### Searching crystals that contain phosphorus for a target cohesive energy

Among 12 crystals that contain phosphorus, we look for a cohesive energy of 3.71 eV/atom, give or take 0.09 eV/atom. The candidates are calculated one after another using AFQMC in the unnamed code with VASP 6.6.1. Before these calculations, all structures had been relaxed with HSE06. Below, each candidate is listed with its mean atomic mass, which we already know.

```
candidate          mean atomic mass (u)
Cu3P (ReO3 type)                     55
ZnSiP2 (P-4m2)                       39
Ga2SbP (P-4m2)                       73
B2AsP (Cm)                           32
ZnInPTe (R3m)                        85
PNO (I2_12_12_1)                     20
AlB2SbP2 (P3m1)                      39
GaP (zinc blende)                    50
ZnGeP2 (P-4m2)                       50
BP (wurtzite)                        21
B4AsP3 (Cm)                          26
Na3P (ReO3 type)                     25
```

In earlier results for crystals that contain phosphorus, mean atomic mass and cohesive energy mostly move in opposite directions: a higher mean atomic mass tends to mean a lower cohesive energy.

Our first calculation is for PNO, and it gives a cohesive energy of 4.93 eV/atom. With the result above the target, the next choice is GaP, which has a higher mean atomic mass of 50 u. Its result is 3.76 eV/atom. This is close enough, so the search ends with this crystal after two runs.